I look for the thickness of a film with (11-20) faces at which the ionisation energy of Ga3AlAs4 (P3m1) comes to 5.82 eV, within 0.02 eV, using r2SCAN in GPAW. My calculations cover 4, 6, 8 and 10 Å and nothing else.

The run at 8 Å comes first and gives 5.55 eV. Too low so far. Since a single run does not fix the direction, I run at 4 Å as well and get 5.83 eV. This result is within the tolerance, which ends the search after two runs.